I looked for the share of N replaced by P at which YAl3N4 (Cm) has an effective electron mass of 0.597 mₑ, allowing 0.010 mₑ either way, and used PBE in VASP for every run. The available settings are 25, 50, 75 and 100 %. No runs are possible between or beyond these values.

I began with a run at 25 % and got 0.341 mₑ. Starting from the extreme setting gave a result below the target, so there was only one direction left to go. I moved to 75 %, and the result was 0.488 mₑ. Since the last step helped but fell short, I moved on to 100 %, which gave 0.599 mₑ. Since this lies within the tolerance, no further runs were needed. The search took three runs in total.